The aim is the number of layers that brings the ionisation energy of HfS2 (CdI2 type) to 6.575 eV within 0.004 eV. The calculations use PBE in PySCF 2.15.1. All structures used here were relaxed beforehand with PBE+D3(BJ). Calculations are available only at 1, 2, 3 and 4 layers.

We begin at 3 layers, which gives 6.537 eV.

Since the result falls short of the target and the direction of change is not yet known, a second run follows at 2 layers, yielding 6.549 eV.

The last step moved in the right direction but not far enough, so the next run is at 1 layer, further on. It gives 6.577 eV.

This value falls within the tolerance, and no further runs are needed.